## Matching a target shear modulus within a set of crystals that contain silver

Out of 11 crystals that contain silver, which one has a shear modulus of 4.1 GPa, to within 1.0 GPa? I calculated the candidates one by one with MACE-MPA-0+D3(BJ) in MACE.

The table below lists the mean nearest-neighbour distance of each candidate, as known from earlier calculations.

| candidate | structure | mean nearest-neighbour distance (Å) |
|---|---|---|
| AlGaAg2O4 | R-3m | 2.0076 |
| AgBiAsI | R3m | 2.8872 |
| AgI | wurtzite | 2.8115 |
| InAgSe2 | P-4m2 | 2.6255 |
| CdAg2SiTe4 | I-42m | 2.6335 |
| Ba2CuAgO3 | Cm | 2.0801 |
| AgIO4 | I-42m | 1.9041 |
| Na2InAgO2 | I4mm | 2.1321 |
| Li7Ag2N3 | R-3m | 2.0306 |
| CaAgPO4 | Cmcm | 1.7775 |
| ScAgPt3O8 | R3m | 2.0583 |

In crystals that contain silver, the mean nearest-neighbour distance and shear modulus have tended to move in opposite directions in earlier results: a larger mean nearest-neighbour distance mostly means a lower shear modulus. That guides the search. Starting with Ba2CuAgO3, the calculated shear modulus is 15.9 GPa. Since the result is too high, I moved to a crystal with a larger mean nearest-neighbour distance, namely Na2InAgO2 (2.1321 Å), which gives 8.4 GPa. The value is above the target. A crystal with a larger mean nearest-neighbour distance is needed, so I took InAgSe2 (mean nearest-neighbour distance of 2.6255 Å), and it gives 8.4 GPa. That is too high, so the next candidate should have a larger mean nearest-neighbour distance: CdAg2SiTe4, with 2.6335 Å. It gives 10.6 GPa. For CdAg2SiTe4 the result moved away from the target, which shows that the mean nearest-neighbour distance alone is not a reliable guide. Since the result is too high, I moved to a crystal with a larger mean nearest-neighbour distance, namely AgI (2.8115 Å), which gives 4.2 GPa. So this is the one, and the search ends after five runs.